What strain along [001] under uniaxial stress gives In (I4/mmm) the Fermi velocity we are after

The aim was a Fermi velocity of 18.06 ×10⁵ m/s for In (I4/mmm), within 0.02 ×10⁵ m/s, by adjusting the strain along [001] under uniaxial stress. All runs were HSE06 calculations in VASP 6.6.1. These calculations start from structures relaxed earlier with r2SCAN. Bear in mind that the only settings available for runs are 0, +1, +2 and +3 %.

I started at 0 %, which gave 18.20 ×10⁵ m/s.

The first run used a setting at one end of the range, and its result was too high. That leaves only the settings on one side, so I tried +2 % next, which gave 17.89 ×10⁵ m/s.

Fitting a straight line to the last two runs points to about +0.9 %. The run at +1 %, as close to that as the settings allow, gave 18.07 ×10⁵ m/s.

That falls within the tolerance, so no further runs were needed.